The question is which of 9 crystals that contain vanadium reaches a maximum atomic spin moment of 1.73 μB, to within 0.04 μB. Each candidate is calculated in turn using PBE+U in VASP. Earlier calculations give the following values of volume per atom for the candidates.

| candidate | structure | volume per atom (Å³) |
|---|---|---|
| VZn2P2O9 | I4cm | 13.5 |
| V3Cd2NiO8 | P-1 | 12.2 |
| ScVCd2O6 | Cmc2_1 | 13.7 |
| VCrCdO4 | Cmcm | 13.5 |
| V2NiPb2O8 | P2_1/m | 15.5 |
| BaV2NiO7 | Pmmn | 15.2 |
| V3Ga2InO9 | P2_1 | 11.7 |
| CsRbVF6 | Cmcm | 18.7 |
| NbVO2F3 | P-1 | 12.7 |

Earlier results for crystals that contain vanadium show that those with a larger volume per atom mostly have a smaller maximum atomic spin moment. This was used to guide the choice of the next candidate. CsRbVF6 is calculated first, with a result of 0.98 μB. The result is below the target, so we choose a crystal with a smaller volume per atom, namely V2NiPb2O8 (15.5 Å³). It gives 1.76 μB. The result matches the target of 1.73 μB within the tolerance, so this crystal is the one sought.